The aim here is to find the biaxial strain in the (0001) plane for which ZnO (wurtzite) has a mean nearest-neighbour distance of 1.9699 Å, within 0.0010 Å, using PBEsol calculations in Quantum ESPRESSO 7.5. Runs are limited to -1, 0, +1 and +2 %, and no intermediate settings are available.

At -1 %, the starting point, the result is 1.9633 Å. So far the value is too low. It is known that stretching a crystal usually moves its atoms apart. The search therefore moves to +1 %, which gives 1.9766 Å. A linear estimate from the last two results places the target near 0.0 %. We therefore run at 0 %, the closest available setting, and obtain 1.9695 Å. The deviation from the target is now within the tolerance. In all, three runs were made.

For reference, every run discussed so far is summarised below, in the order in which it was made.

| strain (%) | mean nearest-neighbour distance (Å) |
|---|---|
| -1 | 1.9633 |
| 1 | 1.9766 |
| 0 | 1.9695 |